For CdTe (zinc blende), what share of Cd replaced by Zn gives a linear thermal expansion coefficient at 300 K of 6.94 ×10⁻⁶/K within 0.10 ×10⁻⁶/K? Calculations with PBEsol, done in VASP, will tell us. The available settings are 0, 25, 50, 75 and 100 %. Any answer therefore has to be one of these values.

To start, we try 25 %, which gives 5.97 ×10⁻⁶/K. The value is below the target. With only one point we cannot yet say in which direction to move, so we try 75 % next and get 7.45 ×10⁻⁶/K. From a linear estimate based on the last two runs, about 58 % should reach the target. The closest setting available is 50 %, giving 6.88 ×10⁻⁶/K. That is close enough to the target of 6.94 ×10⁻⁶/K, and no further runs were needed. In total the search took three runs.

To see the runs side by side, the table below gives each of them in the order it was carried out.

| share replaced (%) | linear thermal expansion at 300 K (×10⁻⁶/K) |
|---|---|
| 25 | 5.97 |
| 75 | 7.45 |
| 50 | 6.88 |